For SiC (zinc blende), the pressure is varied until the maximum zone-centre phonon frequency without LO shift reaches 818 cm⁻¹ within 2 cm⁻¹. Each run is a PBEsol calculation in VASP. The data set covers 0, 2, 4 and 8 GPa and no intermediate settings.

First, at 4 GPa: 802 cm⁻¹. The value is below the target. With only one run, the direction is not yet known, so 2 GPa is tried next and gives 794 cm⁻¹. By a linear estimate from the last two runs, the target lies at about 8.0 GPa. Running at 8 GPa, the nearest available setting, gives 817 cm⁻¹. With the target of 818 cm⁻¹ met within the tolerance, the search ends.